At which biaxial strain in the plane normal to [001] does the volume per atom of Ti (hcp) reach 16.95 Å³, within 0.03 Å³? I answer this with r2SCAN calculations in the unnamed plane-wave code. You can choose among -4.16, -3.64, -2.07, -1.73, -1.23, 0, +0.97, +2.28, +3.48, +3.79 and +4.66 %, since these are the settings at which runs can be done.

Starting at 0 %, I obtain 17.31 Å³. The current result is too high. I use the fact that stretching a crystal usually gives it more volume to choose the side, and run -2.07 %. The result is 16.89 Å³. I fit a straight line to the last two runs and read off about -1.77 %. The run at -1.73 %, the nearest available setting, gives 16.97 Å³. The result lies within the tolerance, so I am done after three runs.